Calculations with SevenNet-l3i5+D3(BJ) in SevenNet are used to find the biaxial strain in the (0001) plane at which the maximum zone-centre phonon frequency without LO shift of Cd2SeS (R3m) matches 260 cm⁻¹, with a tolerance of 1 cm⁻¹. Runs were possible at -3, -2, -1 and 0 % only, and the discussion below is confined to these settings.

The first calculation, at 0 %, gives 257 cm⁻¹. The value obtained at the extreme setting used first is too low. This leaves only the settings on one side to be examined, beginning with -2 %, for which the calculation gives 268 cm⁻¹. From the last two runs, a linear estimate gives about -0.5 %. Of the available settings, -1 % lies closest, and it yields 262 cm⁻¹. No available setting reproduces the target of 260 cm⁻¹ within the tolerance. The target lies between the results for the neighbouring settings -1 % and 0 %, yet neither is sufficiently close. The nearer of the two is -1 %, with 262 cm⁻¹, and a linear interpolation between the two results reaches the target at approximately -0.6 %.